Tuning the minimum direct gap of In2TeS (Ima2) by strain along [100] under uniaxial stress

For In2TeS (Ima2), the minimum direct gap should reach 0.256 eV, give or take 0.006 eV. The setting varied is the strain along [100] under uniaxial stress, and each run uses r2SCAN in VASP. Runs are available only at the following settings: -1, 0, +1 and +2 %.

The first calculation is done at 0 % and comes out at 0.182 eV.

Since the result lies below the target and one run says nothing about the trend, a second run is made at +1 %. It yields 0.220 eV.

The last two runs, joined by a straight line, give an estimate of about +1.9 %. The next run therefore goes to +2 %, the nearest available setting, giving 0.259 eV.

That falls within the tolerance, which completes the search in three runs.